The question is which of 11 crystals of four elements reaches a minimum direct gap of 1.7 eV, within 0.1 eV. I compute the candidates one by one with PW91 in VASP 6.6.1.

The volume per atom of each candidate is known from earlier calculations and is listed below.

| candidate | structure | volume per atom (Å³) |
|---|---|---|
| SrAl2B2Se7 | R32 | 31.876 |
| TiSnPb2O6 | Amm2 | 14.758 |
| Li3GaPbTe4 | P-43m | 31.960 |
| Y2TiPbO6 | R32 | 15.221 |
| SrAl2B2O7 | R32 | 14.264 |
| SrAl2B2S7 | R32 | 27.129 |
| Sc2GaInO6 | R3 | 11.794 |
| AlGa2InAs4 | P-4m2 | 25.040 |
| Sc2AlGaO6 | P-6m2 | 10.977 |
| CsGeI2Br | Pmmm | 40.515 |
| ZrTiPb2O6 | Amm2 | 14.211 |

I chose candidates with this in mind: among crystals of four elements, earlier results show that the minimum direct gap is mostly smaller where the volume per atom is larger.

Starting with Sc2GaInO6, I obtain a minimum direct gap of 3.1 eV. That is too high, so I take a crystal with a larger volume per atom next: AlGa2InAs4, with 25.040 Å³. It gives 0.2 eV. Drawing a straight line through the last two results, I expect the target at a volume per atom of about 18.189 Å³. Y2TiPbO6, with 15.221 Å³, is nearest and gives 1.7 eV. This crystal meets the target of 1.7 eV, which ends the search.